At what biaxial strain in the (001) plane does the mean nearest-neighbour distance of In3Ru (P4_2/mnm) come to 2.6845 Å, give or take 0.0020 Å? This search answers the question with PBEsol calculations run in GPAW 26.7.0. Runs are available at 0, +1.2, +2.4 and +3.6 % and at no other settings.

A first calculation at 0 % returns 2.6520 Å. The value obtained so far is too low. Since stretching a crystal usually moves its atoms apart, the next run uses +2.4 %, which gives 2.6757 Å. Fitting a straight line through the last two runs, we expect the target near +3.3 %. The closest setting available is +3.6 %, and there the result is 2.6838 Å. That is within the tolerance, and the search stops here, after three runs in total.